To find which of 9 point defects in crystals that contain aluminium has a maximum gap near the Fermi level of 2.00 eV within 0.05 eV, calculations with r2SCAN in VASP were carried out candidate by candidate. The candidates are listed below together with their distance to the site's neighbours, as determined in earlier calculations.

```
candidate    crystal structure                      defect  mean distance to neighbours (Å)
Al2CS                      R3m                    14.3% As                            2.380
AlInCdO4                  Imma   P-doped, cell of 28 atoms                            2.413
GaAlP2                   P-4m2  Si-doped, cell of 32 atoms                            2.283
InAlSb2                  P-4m2  Sn-doped, cell of 32 atoms                            2.719
Al6P5N                    P31m   C-doped, cell of 36 atoms                            1.987
Al3CuAs2Se2              P-4m2   P-doped, cell of 32 atoms                            2.382
Al2Ga2AsP3                Amm2                      25% Cd                            2.503
AlAgO2                    R-3m  Mg-doped, cell of 28 atoms                            2.044
ZnAl2O4                 spinel                    12.5% Ga                            1.953
```

In the search, use was made of the tendency, seen in earlier results for point defects in crystals that contain aluminium, of a larger distance to the site's neighbours to go mostly with a smaller maximum gap near the Fermi level. First, Sn-doped InAlSb2 was calculated, yielding a maximum gap near the Fermi level of 0.82 eV. A crystal with a smaller distance to the site's neighbours was needed after this low value, and P-doped AlInCdO4, at 2.413 Å, was calculated, giving 0.51 eV. The result for P-doped AlInCdO4 moved away from the target, contrary to the rule of thumb, so the distance to the site's neighbours does not alone determine the outcome. The search was continued. A crystal with a smaller distance to the site's neighbours was needed after this low value, and Mg-doped AlAgO2, at 2.044 Å, was calculated, giving 1.97 eV. The result matches the target of 2.00 eV, and the search among the crystals was ended.